For YNiSb (half-Heusler), we look for the pressure at which the volume per atom comes to 20.913 Å³, allowing 0.040 Å³ either way. We use rSCAN in GPAW 26.7.0 for each calculation. We can only run the calculations at the following settings: 0, 1, 2 and 3 GPa. Values in between are not available.

At 0 GPa, the first calculation gives 21.047 Å³. The current result is too high. We can use what we know, namely that pressure lowers the volume per atom, to pick 1 GPa as the next setting. It gives 20.839 Å³. So the search ends without a match. The target, 20.913 Å³, lies between the results of the neighbouring settings 0 GPa and 1 GPa, and neither is close enough. Of the two, 1 GPa comes closest with 20.839 Å³. If we join the two results with a straight line, it crosses the target at about 0.6 GPa.